For ZrHf4CN4 (R3m), which biaxial strain in the (0001) plane gives a density of 12.15 g/cm³? A result within 0.03 g/cm³ counts. We find out with PBE in VASP. Only a fixed set of settings can be run: -2, -1, 0, +1 and +2 %.

The first run, at -1 %, gives 12.29 g/cm³. The last value was too high. Since stretching a crystal usually lowers its density, the right move is toward +1 %. The result there is 11.99 g/cm³. A straight line through the last two runs reaches the target at about -0.1 %. The nearest available setting is 0 %. It gives 12.14 g/cm³. That falls within the tolerance. We are done after three runs.